At what biaxial strain in the (001) plane does the density of NiPt7 (P2/m) reach 20.61 g/cm³, within 0.04 g/cm³? We answer this with calculations using PBEsol in VASP 6.6.1. Only the following settings are available for runs: -2, -1, 0, +1 and +2 %.

The run at -2 % comes first and gives 20.73 g/cm³. Our current result is too high. We know that stretching a crystal usually lowers its density, and this tells us to move to 0 %. There the value is 20.33 g/cm³.

If the value changes linearly, the target lies at about -1.4 %. So we take -1 %, the nearest setting, and find 20.53 g/cm³. No setting meets the target of 20.61 g/cm³. Its value lies between the results for the neighbouring settings -2 % and -1 %, but both miss the tolerance. The nearer one is -1 %, which gives 20.53 g/cm³. Interpolating linearly between them, the target would be reached at about -1.4 %.